Which pressure gives CaHfAl2O6 (Imm2) the desired lattice parameter c

We ask at which pressure the lattice parameter c of CaHfAl2O6 (Imm2) reaches 5.1621 Å, within 0.0030 Å. PET-OMat-S calculations in UPET 0.3.1 answer this. Calculations are available only at 0, 4, 8 and 12 GPa.

Run one uses 4 GPa and gives 5.1424 Å. The current result is too low. It is known that pressure usually shortens the lattice parameters. The search therefore moves to 0 GPa, which gives 5.1636 Å. The target is reached within the tolerance. In total, two runs were made. An interpolation between the runs places exactly 5.1621 Å at about 0.28 GPa.